Calculations with PET-MAD-S 1.6 in UPET are carried out at several settings of strain along [010] under uniaxial stress in order to determine where the transverse strain of Cd4TeSe2S (Pm) reaches 0.49 %, within 0.05 %. The set of admissible settings is restricted to -1.5, -0.75, +0.75 and +1.5 %.

A first calculation is carried out at −0.75 %. It gives 0.23 %. At this stage the result is too low. It is known that a crystal that is stretched in one direction usually shrinks across it. The search therefore moves to −1.5 %, where the calculated value is 0.49 %. This result is within the tolerance, and the search ends after two runs.